### A screen of crystals that contain tin by effective electron mass

Which of 12 crystals that contain tin has an effective electron mass of 0.379 mₑ, within 0.010 mₑ? The effective electron mass is calculated with r2SCAN in VASP 6.6.1, one candidate at a time.

The table below lists the band gap of each candidate, taken from earlier calculations.

```
candidate	band gap (eV)
SnS2 (I-42d)	2.362
MgCdSnO3 (Pmm2)	0.800
Cd2Ag4GeSnS8 (Pm)	0.885
GeSnO4 (F-43m)	2.799
Si2Ge3Sn (Imm2)	0.472
HfSnO4 (P4/mmm)	1.453
CsSnI2Br (Imma)	0.460
Zn4Sn4SbP7 (P1)	0.716
Sr2HfSnO6 (I4/m)	4.947
HfSnC2 (P-4m2)	0.950
SnSO3 (P2_1/m)	3.294
MgZnSn4O10 (Amm2)	2.016
```

Earlier data on crystals that contain tin show a tendency that helps here. Those with a larger band gap mostly also have a larger effective electron mass, and the next candidate is chosen accordingly.

We begin with CsSnI2Br. Its effective electron mass comes out as 0.088 mₑ.

Because this is too low, we try SnS2, which has a larger band gap (2.362 eV), and obtain 0.378 mₑ.

With this result the search is complete, and this is the crystal that was looked for.